### Searching among crystals that contain gallium for a chosen effective hole mass

Which of 12 crystals that contain gallium has an effective hole mass of 0.58 mₑ, to within 0.02 mₑ? To find out, the effective hole mass is calculated for one candidate at a time with PBEsol in VASP 6.6.1.

Here are the candidates alongside their band gap, as found in earlier calculations.

```
candidate          band gap (eV)
AlGaS3 (R32)               1.343
Al4GaSb4As (Cm)            0.675
AlGa3SbAs3 (Cm)            0.332
AlGa3Ag4S8 (C2)            1.150
Al3GaSbAs3 (Pmm2)          0.789
ScGa2In3N6 (C2)            0.956
Al3GaInAs5 (Imm2)          0.896
Ga4Te2SeS3 (Cm)            1.817
AlGaIn6N8 (P3m1)           0.319
GaInHgS4 (Aem2)            0.741
YSc2Ga3N6 (P3m1)           0.694
Ga3In3As2P4 (Cm)           0.329
```

Looking at earlier results for crystals that contain gallium, a larger band gap generally comes with a larger effective hole mass. This trend, limited to crystals that contain gallium, shapes the search. The first candidate is Al3GaSbAs3, with an effective hole mass of 0.17 mₑ. To bring the value up, the next choice has a larger band gap: AlGaS3, at 1.343 eV, giving 0.59 mₑ. That settles it: this is the crystal that meets the target of 0.58 mₑ.